### On finding a specified minimum optical phonon frequency among crystals that contain iridium

This section searches 14 crystals that contain iridium for a minimum optical phonon frequency of 122 cm⁻¹ within 2 cm⁻¹, calculating one candidate at a time with PBE in CP2K 2026.2. Values of the bulk modulus are available for every candidate from prior calculations. They are given in the table.

```
candidate   structure  bulk modulus (GPa)
Co3IrSi4           R3               223.2
Pd3Ir      Cu3Au type               211.7
PdIrSi2          Pmm2               191.3
AlCuIr           Pmmm               144.7
CoIrSi2        P4/mmm               231.7
Al2CuIr        P4/mmm               162.9
CoIr2Si6       I4/mmm               173.8
TaIr3      Cu3Au type               328.7
NbIr3      Cu3Au type               318.3
ScIrSi3          I4mm               130.2
TaCo2Ir        P4/mmm               276.7
IrSi            P2_13               246.2
PtIrWMo          Pmm2               310.1
IrTe2            Pnnm               103.1
```

The selection relies on a trend found earlier for crystals that contain iridium: a higher bulk modulus mostly accompanies a higher minimum optical phonon frequency. For PdIrSi2, the first candidate, the calculation gives 108 cm⁻¹. Being below the target, the result points to a crystal with a higher bulk modulus. For CoIrSi2, with 231.7 GPa, the calculation gives 86 cm⁻¹. The result for CoIrSi2 moved away from the target, contrary to the rule of thumb, so the bulk modulus alone does not determine the outcome. The search continues. Since the value is too low, the search moves to a higher bulk modulus and takes TaIr3 (328.7 GPa), which yields 121 cm⁻¹. The crystal thus meets the target of 122 cm⁻¹, and no further candidate is examined.